This search fixes the share of Mg replaced by Cd for which MgSe (zinc blende) reaches a maximum zone-centre vibration frequency of 275 cm⁻¹, give or take 4 cm⁻¹. Calculations: r2SCAN, VASP 6.6.1. We can run the calculations only at 0, 25, 50, 75 and 100 %.

Starting point 0 %. Result: 323 cm⁻¹. Since the first run already uses an extreme setting and its value is too high, the search can only move one way. 50 % is next and gives 288 cm⁻¹. Drawing a straight line through the last two points puts the target near 69 %. At 75 %, the nearest option, we obtain 277 cm⁻¹. The result falls within the tolerance, and the search ends.

The following table collects the runs above in chronological order.

| share replaced (%) | max. vibration at Γ (cm⁻¹) |
|---|---|
| 0 | 323 |
| 50 | 288 |
| 75 | 277 |